For BeSe (zinc blende), the volume per atom is to reach 26.22 Å³, within 0.70 Å³. The share of Be replaced by Cd needed for this is found with PBEsol calculations in VASP. The available runs are limited to 0, 25, 50, 75 and 100 %.

Starting at 25 %, the value is 19.54 Å³. The value is too low. The direction is not yet known. A second run at 50 % gives 22.04 Å³. By a linear estimate from the last two runs, the target lies at about 92 %. The next run is at 100 %, the closest setting. It gives 28.24 Å³. A linear estimate from the last two runs puts the target near 84 %. The closest available setting is 75 %, which gives 24.92 Å³. The settings 75 % and 100 % are neighbours. The target of 26.22 Å³ lies between their results. Neither result is within the tolerance. The closest is 75 %, with 24.92 Å³. A straight line between the two results reaches the target at about 85 %.